Among 13 crystals that contain carbon, I looked for one with a transverse speed of sound of 5.0 km/s, within 0.1 km/s, calculating the transverse speed of sound with PET-OMAD-S in UPET 0.3.1 for one candidate at a time.

From earlier calculations, the volume per atom of every candidate is already known. The values are as follows.

```
candidate,volume per atom (Å³)
TaSi3Ge3C (P3m1),18.5
HfVWC2 (R3m),11.8
Ta3W3C5 (Cm),11.2
Ge11C3 (Cm),17.4
GePb4C3 (Amm2),21.4
TiTa2W2C5 (C2/m),10.5
Nb3CN (R3m),12.5
HfTi2C3 (I4/mmm),10.8
Ti2NbCN2 (P3m1),9.9
CO2 (I-42d),7.6
Ti2Nb4C3 (P-3m1),13.5
ScZrBC2 (Cmcm),11.5
Ti2VCN2 (I4/mmm),9.2
```

Earlier results for crystals that contain carbon show that those with a larger volume per atom mostly have a lower transverse speed of sound. I used this to guide the choice of candidates.

The search began with Ti2Nb4C3, which gave 3.1 km/s.

The result being too low, the next candidate was CO2, which has a smaller volume per atom (7.6 Å³). It gave 6.3 km/s.

On a straight line through the two latest results, the target corresponds to a volume per atom of about 10.0 Å³. Among the remaining crystals, Ti2NbCN2 is closest at 9.9 Å³. It gave 5.0 km/s.

At 5.0 km/s, Ti2NbCN2 meets the target of 5.0 km/s, and no further runs were needed after three runs.